Which of these 10 crystals that contain silicon has an effective hole mass of 0.80 mₑ, within 0.05 mₑ? To answer that, the candidates were calculated one at a time with WC in GPAW. For the crystal structures, a relaxation with another method, PBE, was done first. Here is the minimum direct gap of each candidate, taken from earlier calculations:

| candidate | minimum direct gap (eV) |
|---|---|
| ZrSiC2 (P3m1) | 1.153 |
| TiSiO4 (P-42_1m) | 1.558 |
| HfSi2GeO8 (P2/m) | 1.839 |
| BaSc2Si2 (P4mm) | 0.694 |
| HfSiC2 (P6_3mc) | 1.022 |
| SrSc2Si2 (P4mm) | 0.621 |
| TiSiC2 (P3m1) | 1.306 |
| ZrSi2GeO8 (P2/m) | 1.386 |
| TiSi2O6 (C2) | 4.188 |
| MgSiO3 (R3c) | 5.125 |

For crystals that contain silicon, earlier results suggest a trend: the minimum direct gap and the effective hole mass tend to rise together, so those with a larger minimum direct gap mostly have a larger effective hole mass. This guides which one to pick.

I started with BaSc2Si2, which gives 1.64 mₑ. That is too high, so the next candidate should have a smaller minimum direct gap: SrSc2Si2, with a minimum direct gap of 0.621 eV. It gives 0.79 mₑ. This is close enough to the target of 0.80 mₑ, so the search ends here, after two runs.